Here it is shown how the strain along [0001] under uniaxial stress can be found at which the minimum direct gap of ZnTe (wurtzite) equals 1.21 eV to within 0.01 eV. Each run is a calculation with LDA in CP2K. Calculations can be run only at the following settings: 0, +0.8, +1.6 and +2.4 %.

The search is started at 0 %, where 1.41 eV is obtained.

A value that is too high was found at the first setting, which lies at the edge of the available range. All remaining candidates are on one side of it. +0.8 % is therefore chosen, and the result is 1.35 eV.

A linear estimate from the last two runs puts the target at about +2.67 %. Since the nearest setting that can be used is +2.4 %, the next run is made there. It gives 1.22 eV.

The required accuracy has been reached, and the search is finished with three runs.